The question here: at what pressure does the volume per atom of GeBr4 (P2_1/c) reach 29.0 Å³, within 0.3 Å³? We answer it with rev-vdW-DF2 calculations in Quantum ESPRESSO 7.5. In this set of calculations, runs are possible at 0, 1, 2 and 3 GPa and nowhere in between.

A first run at 0 GPa comes out at 34.3 Å³. The current value is too high. From physics, pressure lowers the volume per atom, so the search moves on to 2 GPa. The result is 29.2 Å³. That meets the target, so we stop after two runs.